**Determination of the pressure that gives Sr2TiRuO6 (P4/mmm) a specified lattice parameter c**

The question considered here is the pressure at which Sr2TiRuO6 (P4/mmm) attains a lattice parameter c of 7.8652 Å, with a tolerance of 0.0100 Å. Calculations with MACE-MPA-0, carried out in MACE, are used to answer it. Calculations are available only at 0, 5, 10 and 20 GPa.

Starting at 0 GPa, the calculation gives 8.0100 Å. Pressure usually shortens the lattice parameters, as is known. As the value so far is too high, the search continues with 5 GPa, which produces 7.9309 Å. A linear estimate from the last two runs places the target at about 9.2 GPa. The run is made at 10 GPa, the nearest available setting, and gives 7.8626 Å. This lies within the tolerance, and no further runs are required.